The aim here is to identify, among 12 crystals of space group P3m1, a crystal whose minimum direct gap equals 3.604 eV within 0.100 eV. Candidates are calculated one after another with MS2 in VASP. The crystal structures had been relaxed beforehand with PBEsol. Each candidate is listed below with its mean atomic mass, which does not need to be calculated.

| candidate | mean atomic mass (u) |
|---|---|
| Zn4CdS5 | 53.4 |
| AlInSbAs | 84.6 |
| ScInN2 | 46.9 |
| Al2AsP | 40.0 |
| Zn2NCl | 45.1 |
| AlBP2 | 24.9 |
| AlIn2SbAs2 | 88.0 |
| AlGaInP3 | 50.7 |
| Al5GaN6 | 24.1 |
| MgZn3S4 | 43.6 |
| AlGa4InN6 | 42.1 |
| InAlSb2 | 96.3 |

Among crystals of space group P3m1, a higher mean atomic mass has in earlier results mostly gone together with a smaller minimum direct gap. The search draws on this tendency. The search begins with AlBP2, whose minimum direct gap is calculated to be 1.826 eV. This result is too low, so a crystal with a lower mean atomic mass is taken next: Al5GaN6, with a mean atomic mass of 24.1 u. It gives 3.656 eV. With this value, the crystal meets the target of 3.604 eV and the search is complete after two runs.